Here we look for the strain along [11-20] under uniaxial stress at which the band gap of Ga8TeSe7 (P3m1) equals 1.090 eV, within 0.005 eV, based on HSE06@PBE calculations in GPAW. The crystal structures were relaxed with PBE+D3(BJ) before these calculations. Runs are available only at the following settings: 0, +0.5, +1 and +1.5 %.

The first calculation is done at 0 % and comes out at 1.195 eV.

Since the first value, taken at one end of the available settings, was too high, the remaining candidates all lie on a single side. Next comes +1 %, and it gives 1.126 eV.

Drawing a straight line through the last two results puts the target near +1.52 %. The closest setting on offer is +1.5 %, and it gives 1.092 eV.

This is close enough to 1.090 eV, so no further runs are needed.